# Identification of a crystal with a prescribed volume per atom among crystals that contain oxygen

Which of 17 crystals that contain oxygen has a volume per atom of 36.82 Å³, within 1.00 Å³, is examined here with PBE in VASP, the volume per atom being calculated for one candidate at a time.

For all candidates the mean atomic mass is available beforehand, as given below.

```
candidate  structure  mean atomic mass (u)
Ni2CuO3       I4/mmm                 38.15
Mg2HfO4       I4/mmm                 41.59
HfSiO4          Cmmm                 45.10
Ga4O          P6/mmm                 58.98
HfSiO4        P4/mbm                 45.10
HfTi3O8         Cmmm                 37.51
ZrO           P6_3mc                 53.61
Sb2TeO2           P1                 80.62
Sn2PbO2       P4/mmm                 95.32
Be2Cd2O         Fmmm                 51.77
CdSb2O2         R-3m                 77.59
In2TeO2        P-3m1                 77.85
Ge2Te3O       P6/mmm                 90.68
TiRuO4         I-4m2                 35.49
SrZrO2          Cmmm                 52.71
Na4TiO3       I4/mcm                 23.48
Zn2CdO3         P3m1                 48.53
```

The choice of candidates was guided by earlier results for crystals that contain oxygen, according to which those with a higher mean atomic mass mostly show a larger volume per atom.

The first crystal examined is HfSiO4 (P4/mbm), and its volume per atom is 9.90 Å³.

The result lies below the target. Accordingly, Ge2Te3O, whose mean atomic mass of 90.68 u is higher, is calculated next and gives 37.30 Å³.

This crystal is therefore the one that was sought, and the search was concluded after two runs.